Task: find the pressure at which the density of TaNbAl6 (C2/m) reached 6.25 g/cm³, within 0.02 g/cm³. Calculations were run with LDA in SIESTA. Runs were possible only at 0, 2, 4 and 8 GPa.

Started at 0 GPa. Result: 5.95 g/cm³. So far the result was too low. It is known that pressure raises the density. On that basis 4 GPa was chosen next. It gave 6.11 g/cm³.

The last two results, joined by a straight line, put the target near 7.5 GPa. The next run was at 8 GPa, the closest available, and gave 6.26 g/cm³. The result lay within the tolerance, so the search stopped there.